Here we search for the biaxial strain in the (001) plane that gives NbC (rock salt) a maximum zone-centre phonon frequency without LO shift of 559 cm⁻¹, to within 1 cm⁻¹. The calculations are done with PBEsol, using Quantum ESPRESSO. To answer this, we work with a short list of settings: 0, +0.8, +1.6 and +2.4 %. No other settings can be used for the runs.

We begin at 0 %. This first run gives 542 cm⁻¹.

With +1.6 %, the next run gives 559 cm⁻¹. We chose this setting because the first run, made at one end of the range, gave a value that was too low, which leaves only the settings on one side.

We have reached 559 cm⁻¹ within the tolerance, and the search ends here.